This section determines the biaxial strain in the (0001) plane required for FeNi (R-3m) to reach a strain normal to the plane of -0.51 % within 0.09 %. All runs were performed in MACE 0.3.16 at the MACE-MPA-0 level. Calculations are available only at -1.6, -0.8, +0.8 and +1.6 %.

An initial calculation at -0.8 % resulted in 0.46 %. Because a crystal that is stretched in a plane usually gets thinner across it, a result that is too high indicates on which side the next setting lies. +0.8 % was therefore run, giving -0.46 %. The target of -0.51 % is thereby met within the tolerance, and the search was stopped.